At which pressure does the density of CuSiSb2 (P4/mmm) reach 7.475 g/cm³, within 0.020 g/cm³? This is determined by calculations with PBEsol in Quantum ESPRESSO. No settings other than 0, 2, 4 and 6 GPa were considered in the calculations.

The value obtained in the first run, at 0 GPa, is 7.145 g/cm³. The next run used 4 GPa, which gave 7.465 g/cm³. This setting was chosen on the side indicated by physics, since pressure raises the density and the preceding value was too low. The target 7.475 g/cm³ is thereby reached within the tolerance, and no further runs were made.